At which strain along [010] under uniaxial stress does the density of AlGa3AsP3 (Cm) reach 3.92 g/cm³, within 0.01 g/cm³? We answer this with calculations using MACE-MPA-0 in MACE 0.3.16. Runs are available at -3, -1.5, 0, +1.5 and +3 % and at no other settings.

We start at 0 % and get 3.90 g/cm³.

Our current value is too low. Because stretching a crystal usually lowers its density, the next run uses -3 %, and the result is 3.95 g/cm³.

Drawing a straight line through the last two results, we expect the target near -1.2 %. We run at -1.5 %, the closest setting we can use, and get 3.92 g/cm³.

This result is close enough to the target, so the search stops after three runs.

For reference, here are all the runs from this section, in the order they were carried out.

\begin{tabular}{lr}
\hline
strain (\%) & density (g/cm³) \\
\hline
0 & 3.90 \\
-3 & 3.95 \\
-1.5 & 3.92 \\
\hline
\end{tabular}